Target: basal-plane lattice thermal conductivity at 300 K of 59.8 W/(m K) for AlBP2 (R3m), within 0.9 W/(m K). Setting to vary: strain along [11-20] under uniaxial stress. Calculations with PBEsol in VASP. The available settings are -1, 0, +1 and +2 %. Nothing in between can be run.

Started at 0 %. Result: 61.5 W/(m K). Too high. One run does not show which way to go. Second run at −1 %: 64.6 W/(m K).

A line through the last two points hits the target near +0.5 %. Closest option is +1 %. Got 57.2 W/(m K). No setting meets the target. The target of 59.8 W/(m K) lies between the results for 0 % and +1 %. Neither result is within the tolerance. The closest is 0 %, with 61.5 W/(m K). A straight line between the two results reaches 59.8 W/(m K) at about +0.4 %.

Full list of runs, in sequence:

```
strain (%)  basal-plane lattice thermal conductivity at 300 K (W/(m K))
0                                                                  61.5
−1                                                                 64.6
1                                                                  57.2
```